This search looked for a crystal among 10 crystals of space group C2/m with a transverse speed of sound of 3.983 km/s, within 0.090 km/s. The transverse speed of sound was computed one candidate at a time, with PET-OMat-S in UPET 0.3.1.

The table below lists the mean nearest-neighbour distance of each candidate, taken from earlier calculations.

| candidate | mean nearest-neighbour distance (Å) |
|---|---|
| ZrHfTiN3 | 2.2011 |
| Hf2Ti5N7 | 2.1469 |
| Li4NiPdAs4 | 2.5479 |
| TaPb2BiS6 | 2.5776 |
| NaLiS2 | 2.3975 |
| TiMo2SnS8 | 2.4354 |
| FeAuB8 | 1.7743 |
| Ba5SeS4 | 3.2275 |
| CaScGa8 | 2.6266 |
| ScIn7N8 | 2.3319 |

The choice was guided by earlier results for crystals of space group C2/m, in which a larger mean nearest-neighbour distance was mostly found together with a lower transverse speed of sound.

First, Hf2Ti5N7 was calculated, giving a transverse speed of sound of 4.205 km/s. To bring the value down, a candidate with a larger mean nearest-neighbour distance was needed. The choice was ZrHfTiN3, at 2.2011 Å, and its result was 3.896 km/s. At 3.896 km/s, ZrHfTiN3 was close enough to 3.983 km/s, and the search was complete after two runs.